The target is a maximum zone-centre phonon frequency without LO shift of 179.7 cm⁻¹, within 7.0 cm⁻¹. The candidates are 16 crystals that contain sulfur. They are calculated one after the other with PET-OMat-S in UPET.

For each candidate, the mean nearest-neighbour distance is known from earlier calculations. The table shows these values.

```
candidate     structure  mean nearest-neighbour distance (Å)
AlAgHg2S4         I-42m                               2.3982
Zn3HgSeS3          P3m1                               2.4045
Zn5Te2S3          I-4m2                               2.4689
Mg2AlCuS4         I-42m                               2.3322
MgCdSeS            Pmm2                               2.5373
SrLaNi2S6         Fm-3m                               2.4706
AlAgTeS      I2_12_12_1                               2.4738
In2HgS4             I-4                               2.5171
Hg2SeS              R3m                               2.6257
CdHg2S3            Imm2                               2.5795
GaTlSeS          P4/mmm                               2.7903
Sn2PbS3           P-3m1                               2.9367
Ge2Bi2Te3S2          Cm                               2.6478
Cd3Cu3SeS5           Cm                               2.3624
Cd3Pb2SeS4         Imm2                               2.6776
Zn3TeS2           I-4m2                               2.4346
```

We rely on a trend seen in crystals that contain sulfur. There, the maximum zone-centre phonon frequency without LO shift is mostly lower when the mean nearest-neighbour distance is larger. The trend applies only to crystals that contain sulfur.

Hg2SeS is calculated first and gives 225.5 cm⁻¹. Above target. We move to a larger mean nearest-neighbour distance and calculate GaTlSeS, at 2.7903 Å. This gives 179.6 cm⁻¹. This crystal meets the target. No further candidates are needed.